# AlH3 (R-3c): pressure needed for a chosen elastic constant C11

This search looks for the pressure that brings the elastic constant C11 of AlH3 (R-3c) to 129.7 GPa, within 2.0 GPa, using PBEsol in VASP. Possible settings: 0, 1.5, 3, 4.5 and 6 GPa only.

The first run, at 0 GPa, gives 88.3 GPa. Since the first run was at the end of the range and already came out too low, the search can move in one direction only. 3 GPa gives 112.7 GPa. The last two runs give a linear estimate of about 5.1 GPa. Nearest available: 4.5 GPa, with 124.1 GPa. Right direction, but too short a step. Going further, to 6 GPa, gives 134.9 GPa. No setting meets the target of 129.7 GPa. The results of 4.5 GPa and 6 GPa, neighbouring settings, lie on either side of it, but neither is within the tolerance. Closest is 6 GPa, with 134.9 GPa. A straight line between the two results reaches 129.7 GPa at about 5.3 GPa.